## Worked solution: a target density among crystals of two elements

Question: which of these 13 crystals of two elements reaches a density of 4.32 g/cm³, within 0.30 g/cm³? I answer it by calculating candidates one by one with r2SCAN in VASP 6.6.1. Known in advance is the mean atomic mass of each candidate, as follows.

| candidate | mean atomic mass (u) |
|---|---|
| Zr2Ag (I4/mmm) | 97 |
| CaGa2 (cubic Laves) | 60 |
| AuF (rock salt) | 108 |
| ScCu (CsCl type) | 54 |
| TiAl2 (I4_1/amd) | 34 |
| Ti6C5 (C2/m) | 32 |
| TaSi (P6_3/mmc) | 105 |
| MgSn (rock salt) | 72 |
| Cd3Mo (Cu3Au type) | 108 |
| Al2Ni (I4_1/amd) | 38 |
| In2O3 (Fdd2) | 56 |
| LuB2 (P6/mmm) | 66 |
| Ti2W5 (C2/m) | 145 |

Earlier results for crystals of two elements show that those with a higher mean atomic mass mostly have a higher density. I use this to choose the next candidate.

The first candidate is TiAl2. Its density is 3.59 g/cm³. Too low. I move to a higher mean atomic mass and choose Al2Ni (38 u), which gives 4.49 g/cm³. That is within tolerance: 4.49 g/cm³ for Al2Ni. I made two runs to get here.